Which of 10 crystals of space group I4mm has a formation energy of -2.4340 eV/atom within 0.0900 eV/atom is determined by PBEsol calculations in GPAW, one candidate at a time. The table lists the mean nearest-neighbour distance of the candidates, taken from earlier calculations.

| candidate | mean nearest-neighbour distance (Å) |
|---|---|
| SrCuSnO4 | 2.071 |
| HfMoO5 | 1.851 |
| Hf4Si4Te3S | 2.694 |
| TaVSe5 | 2.335 |
| BaBiBrO2 | 2.541 |
| FeCoPd | 2.480 |
| ZrTiGe2O6 | 1.945 |
| CaHfCuO4 | 2.028 |
| BaTi2PbO6 | 2.042 |
| Rb2KAsCl5F | 2.579 |

For crystals of space group I4mm, earlier results show mean nearest-neighbour distances and formation energies rising together in most cases, and the choice of candidates follows this.

The search begins with Hf4Si4Te3S, at -0.8634 eV/atom.

Too high, so we move to a smaller mean nearest-neighbour distance: TaVSe5, with 2.335 Å, gives -0.1653 eV/atom.

The result for TaVSe5 runs against the rule of thumb and away from the target, showing that more than the mean nearest-neighbour distance counts. The search goes on. Since the value exceeds the target, HfMoO5 follows, with a smaller mean nearest-neighbour distance (1.851 Å) and a result of -2.4348 eV/atom.

This lies within tolerance, so this crystal is the one sought.